# Target surface energy among films with (100) faces that contain carbon

This record asks which of 11 films with (100) faces that contain carbon has a surface energy of 3.3 J/m², to within 0.1 J/m². The surface energy is calculated for one candidate at a time with PBE in the unnamed plane-wave code.

Values of mean nearest-neighbour distance from earlier calculations are listed for every candidate below.

```
candidate,crystal structure,film,mean nearest-neighbour distance (Å)
CO2(100),P4_12_12,10.2 Å,1.323
Ta2Nb4C3(100),C2/m,8.1 Å,2.149
Si3GeC2(100),I-4m2,4.9 Å,1.961
Ta6SiC5(100),C2/m,9.7 Å,2.171
LuNi2B2C(100),I4/mmm,6.9 Å,1.825
Si2GeC(100),Pmn2_1,8.4 Å,2.003
ZrHfCN(100),Pmn2_1,6.4 Å,2.139
Fe3C(100),Pnma,5.0 Å,1.949
Zr3Ta2C5(100),R-3m,11.2 Å,2.174
Si4Ge4SnC(100),Imm2,5.7 Å,2.264
WMoC(100),I-4m2,8.6 Å,2.082
```

Earlier results for films with (100) faces that contain carbon show that those with a larger mean nearest-neighbour distance mostly have a higher surface energy, and this guided the choice of candidates.

Si3GeC2(100) is calculated first and gives 1.3 J/m². With the result too low, the next choice is Zr3Ta2C5(100), which has a larger mean nearest-neighbour distance (2.174 Å). The calculation gives 4.0 J/m². Draw a straight line through the last two results. It reaches the target near a mean nearest-neighbour distance of 2.119 Å. The closest remaining candidate is ZrHfCN(100) (2.139 Å), and it gives 2.6 J/m². To bring the value up, a candidate with a larger mean nearest-neighbour distance is needed. Ta6SiC5(100), whose mean nearest-neighbour distance is 2.171 Å, gives 3.1 J/m². The search was closed at this point. Its rule, together with the values found so far, narrows the mean nearest-neighbour distance of the crystal sought to between 2.171 Å and 2.174 Å. None of the candidates still untried lies within that range, and the closest result remains Ta6SiC5(100)'s, at 3.1 J/m².